Candidates: 12 crystals of space group R3m that contain sulfur. The band gap of each is calculated in turn with HSE06@PBE in GPAW until one reaches 1.636 eV within 0.100 eV. The geometries used here come from an earlier relaxation with r2SCAN.

The table below gives the mean atomic mass of every candidate, which is known beforehand.

| candidate | mean atomic mass (u) |
|---|---|
| Zn2TeS | 73 |
| Cs2CdSeSO6 | 53 |
| GeSnTeS | 88 |
| CdPbTeS | 120 |
| MgZnS2 | 38 |
| Sn4Se3S5 | 73 |
| MgHgS2 | 72 |
| MgZn4Hg3S8 | 72 |
| GePbTeS | 110 |
| Sn4SeSO6 | 57 |
| KS3Br | 43 |
| MgCdS2 | 50 |

Among crystals of space group R3m that contain sulfur, mean atomic mass and band gap mostly move in opposite directions in earlier results: a higher mean atomic mass goes with a smaller band gap. The search uses this.

1. Starting with MgCdS2, the calculated band gap is 2.838 eV.
2. Since the value exceeds the target, Zn2TeS is chosen next for its higher mean atomic mass of 73 u. Result: 1.111 eV.
3. Since the value falls short of the target, Sn4SeSO6 is chosen next for its lower mean atomic mass of 57 u. Result: 2.730 eV.
4. To bring the value down, a crystal with a higher mean atomic mass is taken: MgHgS2, at 72 u. Its result is 1.682 eV.

This crystal satisfies the requirement, so no further candidates are checked. Total: four runs.